**Finding the right pressure for a chosen change in volume per atom in Li2Co3NiO8 (R3m)**

At what pressure does the change in volume per atom of Li2Co3NiO8 (R3m) reach -3.4 %, to within 0.2 %? Calculations with PBE in VASP 6.6.1 answer the question. Only certain settings are open to the calculations here, namely 1.5, 3, 4.5 and 6 GPa.

Starting at 3 GPa, we obtain -2.1 %. This is above the target, but one run alone cannot say in which direction to move. A second run at 4.5 GPa gives -3.0 %. The last step went the right way but not far enough, so the next run is at 6 GPa, further on. It gives -3.9 %. No setting meets the target of -3.4 %. It lies between the values for the adjacent settings 4.5 GPa and 6 GPa, and both fall outside the tolerance. 4.5 GPa comes closest, with -3.0 %. A simple linear interpolation puts the crossing point at around 5.2 GPa.

The table below lists every calculation described above, in the order in which it was carried out.

| pressure (GPa) | change in volume (%) |
|---|---|
| 3 | -2.1 |
| 4.5 | -3.0 |
| 6 | -3.9 |